The question: at which strain along [0001] under uniaxial stress does the uniaxial stress of Zn (hcp) reach −2.23 GPa, within 0.30 GPa? Calculations with PBEsol in VASP 6.6.1 answer it. Runs are available only at -2, -1, +1 and +2 %.

The starting point is +2 %. There the value is 2.96 GPa.

So far the value is too high. We know that more stretching needs more tensile stress. The search therefore moves to −1 %. The result is −1.41 GPa.

The last two runs define a straight line. That line hits the target at roughly −1.6 %. The run at −2 %, the nearest setting, gives −2.39 GPa.

This falls within the tolerance. No further runs are needed.

For reference, the next table gathers all of these runs in the order in which they were done.

```
strain (%)  uniaxial stress (GPa)
2                            2.96
−1                          −1.41
−2                          −2.39
```